### Screening of crystals of space group Pmm2 for a chosen Debye temperature

Which of 13 crystals of space group Pmm2 has a Debye temperature of 467.86 K, within 9.00 K? To answer this, the Debye temperature was calculated for one candidate at a time with MACE-MPA-0 in MACE 0.3.16. From earlier calculations, the volume per atom is already known for every candidate. These values are collected below.

```json
[
  {"candidate": "NiCu2Ir", "volume per atom (Å³)": 12.44},
  {"candidate": "Al3In3AsP5", "volume per atom (Å³)": 23.87},
  {"candidate": "Ag12Sn3Sb", "volume per atom (Å³)": 19.62},
  {"candidate": "RbLiTa2O6", "volume per atom (Å³)": 13.27},
  {"candidate": "PdPt5Si5Ge", "volume per atom (Å³)": 14.68},
  {"candidate": "Ti2NbCo8Cu", "volume per atom (Å³)": 12.37},
  {"candidate": "Fe2CoNi4Pt", "volume per atom (Å³)": 11.89},
  {"candidate": "Ta2WMoN4", "volume per atom (Å³)": 10.38},
  {"candidate": "NiCu2Ru", "volume per atom (Å³)": 12.30},
  {"candidate": "AgIrW2", "volume per atom (Å³)": 15.59},
  {"candidate": "SrCaHf2O6", "volume per atom (Å³)": 14.15},
  {"candidate": "GaInSbP", "volume per atom (Å³)": 28.00},
  {"candidate": "FeCo2Ni4Au", "volume per atom (Å³)": 12.03}
]
```

In earlier results for crystals of space group Pmm2, a larger volume per atom usually came with a lower Debye temperature. Candidates were selected with this in mind. To begin, Ta2WMoN4 is taken, giving a Debye temperature of 519.66 K. The value lies above the target. The search therefore moves to RbLiTa2O6, whose volume per atom of 13.27 Å³ is larger, and obtains 462.43 K. Because this result lies within the tolerance, this crystal is the one sought, identified after two runs.